We seek the number of layers at which SnSe2 (CdI2 type) has a band gap of 0.769 eV, to within 0.010 eV, and we use PBE+D3(BJ) in VASP to find it. We can run the calculation only at 1, 2, 3 and 5 layers.

At 2 layers, the starting point, the calculation yields 0.646 eV.

The result lies below the target. Since a single run does not show the direction, we try 5 layers next and obtain 0.520 eV.

The last run lies further from the target than the one before, so we cross to 1 layer. It returns 0.763 eV.

This lies within the tolerance, and the search ends after three runs.